One at a time, candidates from 17 crystals of space group P-3m1 are calculated with rev-vdW-DF2 in CP2K 2026.2 until one shows a maximum zone-centre phonon frequency without LO shift of 145 cm⁻¹, within 10 cm⁻¹.

The mean atomic mass of each candidate is already known and is listed below.

```
candidate	mean atomic mass (u)
Pt2SnS6	77.91
Ge2Sb2Te5	114.09
CdBi4Te7	153.46
Hf3Se2S4	91.29
Au2Ge2Te5	130.80
HfTaN2	96.86
Cd2Bi2Se5	115.29
GeSb4Te7	121.07
Ti2SnS6	45.20
HfSnS4	70.91
Sc4GeTe7	95.47
MoSeS	68.99
Ba2Bi2Se5	120.83
Sc2Ge2Te5	97.02
HfSeS	96.51
Cd3Pd2	110.01
TaNbN2	75.47
```

Since earlier results for crystals of space group P-3m1 mostly pair a higher mean atomic mass with a lower maximum zone-centre phonon frequency without LO shift, the candidates are chosen accordingly.

Hf3Se2S4 is taken first, with a result of 323 cm⁻¹. This is too high, so a crystal with a higher mean atomic mass comes next: Au2Ge2Te5, with a mean atomic mass of 130.80 u. It gives 146 cm⁻¹. This crystal meets the target, and the search ends after two runs.